Which of 12 films that contain oxygen has an ionisation energy of 6.0 eV, within 0.1 eV? I calculate the ionisation energy with PBE0 in the unnamed code, one candidate at a time. For the structures themselves I relied on a prior relaxation with PBE.

The following table lists the band gap for every candidate, as known from earlier calculations.

\begin{tabular}{lrrr}
\hline
candidate & crystal structure & film & band gap (eV) \\
\hline
ScPO4(100) & I-4 & 5.7 Å & 7.3 \\
ScAl2InO6(010) & P2\_1/c & 10.3 Å & 4.0 \\
V2Cd2O7(110) & C2/m & 5.5 Å & 4.9 \\
FeSiO3(001) & C2/c & 7.5 Å & 2.0 \\
MgAlInO4(11-20) & R3m & 5.0 Å & 3.8 \\
ZrTi3O8(100) & Cmmm & 9.9 Å & 3.7 \\
Sr2TiSnO6(100) & I4/m & 11.3 Å & 4.9 \\
ZnCd3O4(010) & C2/m & 4.9 Å & 1.7 \\
Mg2CdO3(10-10) & P-3m1 & 10.8 Å & 1.4 \\
MgGeO3(001) & C2/m & 22.9 Å & 3.8 \\
MgTiO3(11-20) & R-3 & 10.2 Å & 5.3 \\
MgCoO2(100) & Pmn2\_1 & 6.6 Å & 3.7 \\
\hline
\end{tabular}

For films that contain oxygen, earlier results suggest that the ionisation energy is mostly higher where the band gap is larger. I let this guide the search.

For Mg2CdO3(10-10), the first crystal I calculate, the result is 4.5 eV.

To bring the value up, I go to a crystal with a larger band gap: ZrTi3O8(100) (3.7 eV). It gives 8.8 eV.

The linear estimate from the last two results is a band gap of about 2.2 eV. Among the remaining crystals, FeSiO3(001) with 2.0 eV is nearest, and its result is 6.0 eV.

This is the crystal I was looking for, so the search ends here.